At which biaxial strain in the (001) plane does the mean nearest-neighbour distance of Ba2LaCu3O7 (Pmmm) reach 2.090 Å, to within 0.003 Å? Calculations with r2SCAN in VASP can answer that. Here the choice is restricted: a run can be set up at -2, -1, 0, +1 and +2 %, but nowhere else.

A first calculation is made at 0 %. It returns 2.105 Å. The result so far is too high, and physics points the way: stretching a crystal usually moves its atoms apart. Moving accordingly to -1 % gives 2.091 Å. Close enough: the search is complete.